We require the shear strain between [0001] and [11-20] that brings the mean nearest-neighbour distance of ScGeBi3Se7 (P3m1) to 2.787 Å (tolerance 0.001 Å). Runs were made with VASP at the r2SCAN+rVV10 level. Runs are limited to 0, +1.8, +3.6 and +5.4 %, and no intermediate settings are available.

The first run, at 0 %, gives 2.800 Å.

Because the first setting was at the edge of the range and its value was too high, the remaining settings all lie in one direction. +3.6 % follows and returns 2.791 Å.

A straight line through the last two runs reaches the target at about +5.2 %. The nearest available setting is +5.4 %, which gives 2.787 Å.

The value falls within tolerance, which concludes the search after three runs.